### Selection from crystals of four elements by Debye temperature

Target: a Debye temperature of 208.33 K within 10.00 K, among 12 crystals of four elements. Each candidate was calculated individually with HSE06 using VASP. The mean atomic mass of each candidate, known beforehand, is listed below.

| candidate | structure | mean atomic mass (u) |
|---|---|---|
| AlAgHg2Te4 | I-42m | 131 |
| Ga2CdSiAs4 | I-42m | 72 |
| Cd2Si2SbAs3 | C2 | 78 |
| AlCd2AgTe4 | I-42m | 109 |
| Al2CuAuSe4 | I-4 | 79 |
| Sr2LuFeO6 | Fm-3m | 50 |
| Ba2TiSnO6 | P4mm | 54 |
| Nb4Co4SiGe3 | P-43m | 71 |
| Al2GaAg3S6 | P31m | 53 |
| Sr2NbAlO6 | Fm-3m | 39 |
| InCdPS | R3m | 73 |
| AlCd2AgSe4 | I-42m | 84 |

Within crystals of four elements, earlier results link a higher mean atomic mass to a lower Debye temperature in most cases. The candidates were chosen on this basis. The first candidate is AlAgHg2Te4, with a Debye temperature of 166.05 K. Too low. Moving to a lower mean atomic mass, the next candidate is AlCd2AgTe4 (109 u), which yields 178.14 K. Connecting the last two results by a straight line gives a mean atomic mass of about 54 u for the target. The next candidate, Ba2TiSnO6 (54 u), gives 532.45 K. The value lies above the target. Al2CuAuSe4, whose mean atomic mass is higher at 79 u, was calculated next and gives 243.89 K. A straight line through the last two results puts the target at a mean atomic mass of about 82 u. Of the remaining candidates, AlCd2AgSe4 (84 u) comes nearest and gives 206.12 K. This crystal is the one sought, and the search ends after five runs.